# Control of minimum direct gap in Sc2GaInO6 (R3) by strain along [0001] under uniaxial stress

We seek the strain along [0001] under uniaxial stress for which the calculated minimum direct gap of Sc2GaInO6 (R3) equals 3.538 eV within 0.010 eV. All runs use revPBE in VASP. The structures used here come from an earlier relaxation with PBEsol. Calculations are available only at the following settings: -3, -2, -1 and 0 %.

Starting at 0 %, the calculation gives 3.600 eV. An extreme setting was used first, and the value it produced is above the target. Because no setting lies further out, the search proceeds inward to -2 %, which gives 3.457 eV. The last two results, joined by a straight line, meet the target at about -0.9 %. At -1 %, the available setting closest to this, the result is 3.533 eV. This meets the target of 3.538 eV within the tolerance. The search is complete.